The goal is a volume per atom of 12.73 Å³, within 0.30 Å³. The candidates are 8 crystals of space group P-1 that contain sulfur. We calculate them one after the other with rVV10, using the unnamed code. The mean atomic mass of each candidate is already known. It is listed below.

```
candidate     mean atomic mass (u)
H12C22SN2O2                      9
H2SeC6S2I2                      36
H2SeC6S2Br2                     29
AsH2C8SF3                       17
H6C13S4                         13
Sb2H2C9S2Cl2                    29
H5C5SN3                         10
FeC2S2N2                        25
```

We use a trend from earlier results. In crystals of space group P-1 that contain sulfur, a higher mean atomic mass usually comes with a larger volume per atom.

The search begins with H2SeC6S2Br2, which gives 16.38 Å³. Too high. We move to a lower mean atomic mass and choose H6C13S4, whose mean atomic mass is 13 u. The result is 12.56 Å³. This is the crystal we were looking for.